# Degree of spin polarisation near the Fermi level screening of crystals that contain hafnium against a target value

The aim is to find which of 16 crystals that contain hafnium has a degree of spin polarisation near the Fermi level of 20.2 %, to within 4.0 %. The degree of spin polarisation near the Fermi level is calculated for one candidate at a time with PBEsol in Quantum ESPRESSO 7.5. Structural relaxation was carried out separately, with PBE, before the present calculations were run. The table below lists the known mean atomic mass of each candidate.

```
candidate,structure,mean atomic mass (u)
Zr2HfVN4,P4mm,58.5
HfVC,P3m1,80.5
HfCr2CN2,P3m1,53.8
HfCoNiSi2,I-4m2,70.5
Sr2HfRuO6,I4/m,55.1
HfVN2,P4/mmm,64.4
Zr2HfCrN4,R3m,58.6
ZrHf2CrN4,Pmm2,69.5
HfV3N4,Cmmm,48.4
HfCrN2,P4/mmm,64.6
HfTiCrN3,P3m1,53.4
HfVO4,Cmmm,48.9
Hf2TiVN4,P2/m,64.0
HfCrCN,P4/mmm,64.1
HfCrWC3,P3m1,75.1
Hf3MoSi4,Pm,93.0
```

Among crystals that contain hafnium, a higher mean atomic mass has mostly gone with a lower degree of spin polarisation near the Fermi level in earlier results. This trend is used to choose which candidate to try. A first calculation, for HfVO4, returns 100.0 %. With the value above the target, a candidate with a higher mean atomic mass is needed, and HfVC (80.5 u) gives 6.7 %. Linear estimate from the last two results: mean atomic mass about 75.9 u. Closest remaining candidate: HfCrWC3, at 75.1 u. Result: 23.3 %. This crystal is therefore the one being looked for.